The aim is to find the share of Zr replaced by Hf at which Zr2Si2SeS (P4mm) has a transverse speed of sound of 3.159 km/s, within 0.030 km/s. Each run is a PET-OMAD-S calculation in UPET. Runs can only be done at 0, 25, 50, 75 and 100 %.

A first run at 25 % gives 3.486 km/s. Too high so far. To learn the direction, a second run is made at 75 %, giving 3.178 km/s. That meets the target within the tolerance, so the search finishes with two runs.